The goal is an in-plane stress of 6.708 GPa, within 0.700 GPa, for CrMoSi2 (P2_1). The setting to adjust is the biaxial strain in the (100) plane, and each run uses r2SCAN in VASP. The settings that can be run are -1.6, -0.8, +0.8 and +1.6 %, and nothing in between.

At -1.6 %, the first run gives -7.564 GPa. So far the result is too low, and it is known that more stretching needs more tensile stress. The search therefore continues with -0.8 % and obtains -3.699 GPa. Next, a linear estimate from the last two runs gives about +1.35 %, so the run is made at +1.6 %. It gives 6.513 GPa. This result lies within the tolerance, and the search ends here.